# Which strain along [0001] under uniaxial stress gives CrFeO3 (R32) the wanted volume per atom

I looked for the strain along [0001] under uniaxial stress that brings the volume per atom of CrFeO3 (R32) to 9.482 Å³, within 0.005 Å³, using PBEsol in VASP 6.6.1 and trying one setting after another. Bear in mind that the calculations can be set up at -1, 0, +1 and +2 % and at no other settings.

I started at +2 % and got 9.547 Å³. Since the value was too high and stretching a crystal usually gives it more volume, the sensible next step was 0 %. It gave 9.479 Å³. Since this lies within the tolerance, the search was complete after two runs. Exactly 9.482 Å³ would lie at about +0.09 %, going by an interpolation between the runs.